The aim here is to find the biaxial strain in the (001) plane that gives GaIn2As2P (Cm) a minimum direct gap of 0.193 eV within 0.010 eV. All calculations were done with PBE in GPAW 26.7.0. Prior to these calculations, the crystal structures were relaxed with PBEsol. Only -2, -1, 0 and +1 % can be used as settings.

Starting at 0 %, I obtain 0.217 eV. The first result exceeds the target. To find out which way to go, I made a second run at +1 % and obtained 0.161 eV. Between the neighbouring settings 0 % and +1 % the result crosses the target of 0.193 eV, but neither run falls within the tolerance. Of the two, 0 % is closer, at 0.217 eV. Interpolating linearly, I estimate that the target would be reached at about +0.4 %.